The task is to find which of 13 single layers has an effective hole mass of 1.120 mₑ, within 0.040 mₑ. We calculate the effective hole mass for one candidate at a time with LDA in CP2K 2026.2.

The table below lists the minimum direct gap of each candidate, taken from earlier calculations.

| candidate | minimum direct gap (eV) |
|---|---|
| Bi2Sb2Te5S | 0.94 |
| ZnSnSe2 | 1.27 |
| Sn3Se4S2 | 0.79 |
| As2Te2S | 1.04 |
| In4TeSeS2 | 1.33 |
| PbO | 2.76 |
| BiPTe2Se | 0.91 |
| InSbSe3 | 1.23 |
| InI3 | 1.83 |
| ZrS3 | 1.08 |
| AlSe | 2.67 |
| CdBr2 | 3.31 |
| Zr3Se2S4 | 0.80 |

Earlier results for single layers show that those with a larger minimum direct gap mostly have a larger effective hole mass. We use this to guide the choice.

First we calculate ZnSnSe2 and get 0.220 mₑ. The value is below the target, so we go to a larger minimum direct gap. PbO, with 2.76 eV, gives 1.313 mₑ. A linear estimate from the last two results points to a minimum direct gap of roughly 2.50 eV. The closest candidate left is AlSe, at 2.67 eV, which gives 0.743 mₑ. After three runs, the search ends without a match. Going by the results so far and the rule we used to choose candidates, the crystal we want should have a minimum direct gap between 2.67 eV and 2.76 eV, but none of the untried candidates falls in that range. The closest result was the one for PbO, at 1.313 mₑ.